The question is at which strain along [100] under uniaxial stress the transverse strain of YScTi2O7 (C2) reaches -0.6 %, within 0.1 %, and SevenNet-l3i5 calculations in SevenNet are used to find it. The choice is restricted to -2, -1, +1 and +2 %, since those are the only settings at which runs can be made.

At +1 %, the first result is -0.4 %. The value so far is too high, and since a crystal that is stretched in one direction usually shrinks across it, the next setting to try is +2 %, which gives -0.9 %. Both +1 % and +2 % were run, and the target of -0.6 % sits between their results, but neither is close enough to count. Of the two, +1 % is closer at -0.4 %. Drawing a straight line between the two results gives an estimate of about +1.4 %.